The task is to find which of 8 crystals of two elements has an electronic permittivity of 4.650, within 0.200. The electronic permittivity is calculated for one candidate at a time with PBE+D2 in Quantum ESPRESSO. Structural relaxation preceded the calculations and was carried out with PBEsol. The candidates and their minimum direct gap, known from earlier calculations, are as follows.

```
candidate    structure  minimum direct gap (eV)
ZnS        zinc blende                     2.22
AlP           wurtzite                     2.40
AlAs          wurtzite                     1.76
AlN           wurtzite                     4.16
CaF2          fluorite                     7.67
SiO2            rutile                     5.41
LiCl         rock salt                     6.57
ZnTe       zinc blende                     1.32
```

The selection relies on a trend seen in earlier results for crystals of two elements: a larger minimum direct gap mostly accompanies a lower electronic permittivity.

1. SiO2 is calculated first. Its electronic permittivity is 3.448.
2. As the result lies below the target, AlN is chosen next for its smaller minimum direct gap of 4.16 eV. It yields 4.523.

This meets the target within the tolerance, and the crystal sought is thus identified.